We sought the biaxial strain in the (0001) plane at which the maximum zone-centre phonon frequency without LO shift of BiSbTeSe2 (R3m) reached 172 cm⁻¹ to within 1 cm⁻¹, using PBE+D3(BJ) calculations in VASP. The available runs covered -1.2, 0, +1.2 and +2.4 % and no other settings.

Starting at 0 %, we obtained 181 cm⁻¹. As the value was too high and the direction unclear, we made a second run at -1.2 %. The result was 186 cm⁻¹.

From a straight line through the last two points, the target lay at about +2.2 %. The run at +2.4 %, the nearest setting, gave 171 cm⁻¹. This met the target of 172 cm⁻¹ within the tolerance after three runs in total.

The runs are listed below in the order in which they were done.

<table>
<tr><th>strain (%)</th><th>max. phonon at Γ, no LO shift (cm⁻¹)</th></tr>
<tr><td>0</td><td>181</td></tr>
<tr><td>-1.2</td><td>186</td></tr>
<tr><td>2.4</td><td>171</td></tr>
</table>